# Search among crystals that contain indium for a target minimum direct gap

Of 11 crystals that contain indium, one was sought with a minimum direct gap of 0.65 eV, within 0.07 eV. The minimum direct gap was calculated candidate by candidate, using TPSS in VASP. Structures used here came from an earlier relaxation with r2SCAN.

The table gives the known mean atomic mass of every candidate.

```
candidate     structure  mean atomic mass (u)
LaMgInO4           I4mm                  48.9
CsInI4             Cmmm                 125.9
AlGa3InAs4P          Cm                  68.2
ScZn3InO6           R3m                  41.1
LiInO2             R-3m                  38.4
AlGa3InSbAs4         Cm                  77.2
ScAlIn2N4         I-4m2                  44.7
AlGa2InSb4         Pmm2                  96.0
In3Ru          P4_2/mnm                 111.4
ScIn5N6            P3m1                  58.6
LiInO2         I4_1/amd                  38.4
```

Previous results for crystals that contain indium had shown that the minimum direct gap was mostly smaller where the mean atomic mass was higher. This was used to pick candidates.

Run 1 was on LiInO2 (R-3m). The minimum direct gap came to 2.13 eV. Result too high. Moved to a higher mean atomic mass with In3Ru (111.4 u): 0.59 eV. The value fell within the tolerance, so the search ended with this crystal.